# Tuning the mean nearest-neighbour distance of Mg2ZnHgO4 (P4/mmm) by biaxial strain in the (100) plane

The question is which biaxial strain in the (100) plane brings the mean nearest-neighbour distance of Mg2ZnHgO4 (P4/mmm) to 2.212 Å, within 0.002 Å. It is answered by r2SCAN calculations carried out with VASP 6.6.1. Runs are available at 0, +0.5, +1 and +1.5 % and at no intermediate or further settings.

The first run, at +1.5 %, gives 2.200 Å. With the first run at the edge of the range giving too low a value, the search could only move in one direction. +0.5 % was therefore used next and gave 2.225 Å.

A linear estimate from the last two results gives about +1.02 %. The closest setting that can be used is +1 %, and it gives 2.211 Å. This is within the tolerance, so the search ends after three runs.